Which of 10 crystals that contain germanium has a density of 3.875 g/cm³, within 0.100 g/cm³? This was determined by calculating the density of one candidate at a time in UPET 0.3.1 with PET-OMAD-S. The following table lists the mean atomic mass of the candidates, which is known beforehand.

| candidate | structure | mean atomic mass (u) |
|---|---|---|
| Si5Ge2C3 | C2 | 32.2 |
| SrCuPdGe2 | I-4m2 | 80.6 |
| TaWGe2 | R-3m | 127.5 |
| NbSiGeC | P3m1 | 51.4 |
| GaGeSbS4 | I-4m2 | 56.1 |
| Ge3SnC4 | C2/m | 48.1 |
| NbSi5Ge3C3 | P3m1 | 40.6 |
| Si3Ge4Pb | P-43m | 72.7 |
| Si8GeC7 | Pm | 23.8 |
| Si5Ge3 | Pm | 44.8 |

Since earlier results for crystals that contain germanium show that a higher density is mostly found together with a higher mean atomic mass, the candidates were chosen accordingly.

For TaWGe2, taken as the first candidate, 12.449 g/cm³ is obtained. As the result is above the target, Si5Ge2C3 was chosen next for its lower mean atomic mass (32.2 u). This gives 3.880 g/cm³. This is therefore the crystal that was being looked for, with the target of 3.875 g/cm³ met within tolerance.